Which of 10 crystals that contain aluminium has a band gap of 0.978 eV, to within 0.100 eV? Each candidate is calculated in turn with r2SCAN in VASP. Previously calculated values of the mean nearest-neighbour distance are as follows for each candidate.

```
candidate	mean nearest-neighbour distance (Å)
LaAlAu2O4 (C2/m)	2.00
ScAlN2 (Pna2_1)	1.93
AlGa5As2P4 (Cm)	2.38
AlIn2Si3C3N3 (P31m)	1.88
TaAlSiC (R3m)	2.24
LuAl4In3O12 (R3)	1.93
Al8Sb3As2P3 (Pm)	2.44
AlMoN2 (P-3m1)	2.06
AlCd2 (I4/mmm)	2.72
Al3Ag2 (P-3m1)	2.58
```

Earlier results for crystals that contain aluminium show that those with a larger mean nearest-neighbour distance mostly have a smaller band gap, which guides the choice of candidate.

The first candidate is ScAlN2, with a band gap of 3.382 eV. As the result is too high, the search moves to a larger mean nearest-neighbour distance, choosing Al8Sb3As2P3 (2.44 Å). This gives 0.966 eV. That matches the target of 0.978 eV, and the search stops after two runs.